## Ba3BPO7 (P6_3mc): solving for the strain along [0001] under uniaxial stress at a given mean nearest-neighbour distance

The task is to find the strain along [0001] under uniaxial stress that puts the mean nearest-neighbour distance of Ba3BPO7 (P6_3mc) at 1.773 Å, with a tolerance of 0.001 Å. We calculate with PET-OMAD-S, using UPET 0.3.1. The available settings are -1.5, -0.75, 0, +0.75 and +1.5 %. There are no runs at any other setting.

We start at 0 %. That gives 1.777 Å. The value so far is too high. Since stretching a crystal usually moves its atoms apart, the next setting to try is -1.5 %, on the side that this points to. It gives 1.770 Å. A linear estimate from the last two runs gives about -0.86 %. The closest available setting is -0.75 %, and it gives 1.773 Å. Inside the tolerance. The search finishes after three runs.